Search among crystals that contain magnesium for a target band gap

This search looked among 13 crystals that contain magnesium for one with a band gap of 3.326 eV, within 0.100 eV, calculating one candidate after another with WC in GPAW. Each candidate's formation energy, known from previous calculations, is shown in the table below.

```
candidate     structure  formation energy (eV/atom)
Mg3As2            P-3m1                      -0.624
MgCdS2             P3m1                      -1.038
MgAuSn     half-Heusler                      -0.503
Mg3Sb2            P-3m1                      -0.399
MgHgTeSe           P3m1                      -0.616
MgHgS2           P6_3mc                      -0.813
MgZnCdS3           P3m1                      -0.945
Mg3P2             P-3m1                      -0.676
MgZnO2             R-3m                      -2.075
Mg3Bi2            P-3m1                      -0.261
Mg3AlSi8           R-3m                       0.052
MgCd2F6           P-3m1                      -2.541
MgP4             P2_1/c                      -0.336
```

Earlier results for crystals that contain magnesium showed that those with a higher formation energy mostly had a smaller band gap. This guided the choice of candidates.

For MgCdS2, the first candidate, the band gap came out as 1.869 eV.

The result was too low. Next came MgZnO2, with a lower formation energy of -2.075 eV/atom, which gave 2.590 eV.

Too low, so the search moved to a lower formation energy, choosing MgCd2F6 at -2.541 eV/atom. It gave 3.358 eV.

That result was within the tolerance, and the search among the crystals ended with this one.